A target change in volume per atom among antimony-doped crystals

We look for a crystal with a change in volume per atom of -0.858 %, give or take 0.100 %, among 10 antimony-doped crystals. Each candidate is calculated in turn with PBE in CP2K 2026.2.

The table below gives the distance to the site's neighbours for each candidate, taken from earlier calculations.

```
candidate  crystal structure                      defect  mean distance to neighbours (Å)
SiGe3                    R3m  Sb-doped, cell of 28 atoms                             2.68
Si5Ge                  I-4m2  Sb-doped, cell of 30 atoms                             2.62
Pb6Te5Se                C2/m  Sb-doped, cell of 24 atoms                             3.19
ReMoTe2S2               Imm2  Sb-doped, cell of 24 atoms                             2.76
PbTe               rock salt  Sb-doped, cell of 32 atoms                             3.22
HfGeSn2O8               Cmm2  Sb-doped, cell of 24 atoms                             2.15
Ge3TeSeS                  Cm  Sb-doped, cell of 24 atoms                             2.78
CsBi2            cubic Laves  Sb-doped, cell of 24 atoms                             3.46
Si2Ge5Sn                P3m1  Sb-doped, cell of 32 atoms                             2.65
Si2GeSn                  R3m  Sb-doped, cell of 28 atoms                             2.64
```

In antimony-doped crystals, as earlier results show, the change in volume per atom mostly decreases as the distance to the site's neighbours becomes larger. This served as our guide in the search.

For Sb-doped Si5Ge, the first candidate, the calculated change in volume per atom is 1.715 %.

Too high, so we move to a larger distance to the site's neighbours. The candidate Sb-doped Pb6Te5Se has 3.19 Å and gives -0.831 %.

That matches the target of -0.858 %, and the search stops after two runs.